For Sr2H2BrCl (P4mm), the pressure is sought at which the lattice parameter c equals 6.5766 Å to within 0.0400 Å. The lattice parameter c is calculated with PBEsol using VASP. It should be recorded that runs were possible at 0, 4, 8, 12 and 16 GPa and at no other settings.

Starting at 0 GPa, the calculation yielded 7.0761 Å. It is known that pressure usually shortens the lattice parameters. As the present value is too high, the search moved to 8 GPa, which gave 6.5899 Å. The result agrees with the target of 6.5766 Å within the tolerance, so no further runs are needed. The search took two runs.